Which of 13 films that contain tungsten has a density of states near the Fermi level of 0.86 states/eV per atom, to within 0.02 states/eV per atom? The density of states near the Fermi level is obtained candidate by candidate from PBE calculations in CP2K 2026.2.

From earlier calculations, the candidates have the following values of mean nearest-neighbour distance.

| candidate | crystal structure | film | mean nearest-neighbour distance (Å) |
|---|---|---|---|
| WSi2(100) | I4/mmm | 4.8 Å | 2.4897 |
| WMo2(010) | Fmmm | 9.0 Å | 2.6791 |
| Ta3W3Se2O10(100) | – | 10 Å, Se at the surface | 2.0663 |
| NbWO2(110) | – | 8 Å, W at the surface | 2.0821 |
| WMoSi2As2(100) | – | 8 Å, As at the surface | 2.6254 |
| CoWP(010) | Pnma | 3.8 Å | 2.2979 |
| NbWO4(010) | Cmmm | 7.0 Å | 1.9580 |
| WGe2(001) | I4/mmm | 4.1 Å | 2.6874 |
| WMoSi2Ge2(010) | Amm2 | 4.6 Å | 2.5456 |
| Ti2WSi6(100) | – | 8 Å, Si at the surface | 2.5121 |
| TiW2Si2Ge(001) | – | 12 Å, Ti at the surface | 2.6238 |
| NbW2(001) | I4/mmm | 19.4 Å | 2.7305 |
| WN(11-20) | WC type | 7.2 Å | 2.1340 |

The choice of candidates rests on a trend seen in earlier results for films that contain tungsten, where a larger mean nearest-neighbour distance mostly comes with a higher density of states near the Fermi level. For the first candidate, TiW2Si2Ge(001), the calculation gives 0.71 states/eV per atom. The value lies below the target. The search therefore moves to NbW2(001), with a larger mean nearest-neighbour distance of 2.7305 Å, and obtains 1.03 states/eV per atom. By a linear estimate, the target corresponds to a mean nearest-neighbour distance of about 2.6738 Å. WMo2(010), whose mean nearest-neighbour distance of 2.6791 Å is nearest among the remaining candidates, yields 0.94 states/eV per atom. The last two results, taken on a straight line, point to a mean nearest-neighbour distance of about 2.6334 Å. The closest remaining crystal, WMoSi2As2(100) with 2.6254 Å, gives 0.73 states/eV per atom. The search ended without a match. The results so far and the rule that guided the search place the wanted crystal at a mean nearest-neighbour distance between 2.6254 Å and 2.6791 Å, but none of the untried candidates lies in that range. The closest result was that of WMo2(010), at 0.94 states/eV per atom.